Finding the biaxial strain in the (110) plane that gives SrF2 (fluorite) the wanted band gap

At which biaxial strain in the (110) plane does the band gap of SrF2 (fluorite) reach 7.064 eV, within 0.005 eV? Calculations with PBE+SOC in FLEUR MaX-R8.1 are used to find out. Relaxation of the structures was done separately, with PBEsol, before the present calculations. Runs can be performed at -0.5, 0, +0.5 and +1 % and at no other settings.

The first run, at -0.5 %, gives 7.077 eV. A value too high at the extreme setting leaves settings on one side only. Of these, 0 % comes next. Its result is 7.061 eV. With the target at 7.064 eV, the result falls within the tolerance. The search therefore stops.